The density of SiC (P6_3mc) is to reach 3.29 g/cm³, within 0.01 g/cm³, by choice of the biaxial strain in the (0001) plane. Runs use CHGNet 0.3.0+D3(BJ) in the chgnet package. Calculations can be run at -1.5, -0.75, 0, +0.75 and +1.5 % only.

First run at 0 %: 3.24 g/cm³. The current value is too low. It is known that stretching a crystal usually lowers its density. The next setting is therefore -1.5 %, giving 3.29 g/cm³. The result is within the tolerance, and the search stops.